## Screening crystals with the Heusler structure that contain rhodium by product of resistivity and mean free path

Here the question is which of 10 crystals with the Heusler structure that contain rhodium has a product of resistivity and mean free path of 9.7 ×10⁻¹⁶ Ω m², within 0.2 ×10⁻¹⁶ Ω m². To answer it, I calculate the product of resistivity and mean free path with PBE in VASP, one crystal at a time. From earlier calculations I already know the Fermi velocity of each candidate:

```
candidate  mean Fermi velocity (×10⁵ m/s)
MnRh2Ge                               3.8
LiIn2Rh                               8.8
Cd2AgRh                               7.0
NiRh2Sn                               1.8
Al2CuRh                               8.4
MnRh2Sn                               4.2
LiAl2Rh                               8.1
LiGa2Rh                               7.8
Al2RhIr                               4.4
CuRh2Sn                               5.1
```

Earlier results on crystals with the Heusler structure that contain rhodium link a higher Fermi velocity to a smaller product of resistivity and mean free path in most cases, and I rely on that when picking candidates.

First I calculate Al2CuRh, which gives 8.3 ×10⁻¹⁶ Ω m². Since the value is too low, I choose a crystal with a lower Fermi velocity, namely Cd2AgRh at 7.0 ×10⁵ m/s. Its result is 9.8 ×10⁻¹⁶ Ω m². That matches the target of 9.7 ×10⁻¹⁶ Ω m², and I stop after two runs.